Among 9 crystals that contain zirconium, a crystal with a formation energy of -2.3651 eV/atom ± 0.0700 eV/atom is sought. Candidates are calculated one by one with LDA in SIESTA 5.4.2. Table: mean nearest-neighbour distance of the candidates, from earlier calculations.

\begin{tabular}{lrr}
\hline
candidate & structure & mean nearest-neighbour distance (Å) \\
\hline
PbZrO3 & Amm2 & 2.0966 \\
ZrSeS & P2\_1/m & 2.5688 \\
ZrHfNiP & Pm & 2.4509 \\
ZrN & rock salt & 2.2659 \\
Zr2AlSi2 & Immm & 2.5494 \\
ZrPt & Cmcm & 2.7311 \\
SrZrAl2O6 & I-42m & 1.9623 \\
ZrNb3N4 & C2/m & 2.1621 \\
ZrSnS4 & C2/m & 2.5457 \\
\hline
\end{tabular}

Earlier results for crystals that contain zirconium show that those with a larger mean nearest-neighbour distance mostly have a higher formation energy. This guides the choice of candidates.

The first candidate is ZrPt. Its formation energy comes out as -1.1148 eV/atom. Above target, so the next choice is ZrN, with a smaller mean nearest-neighbour distance of 2.2659 Å. It yields -2.4134 eV/atom. This crystal satisfies the tolerance for the target value -2.3651 eV/atom, which ends the search after two runs.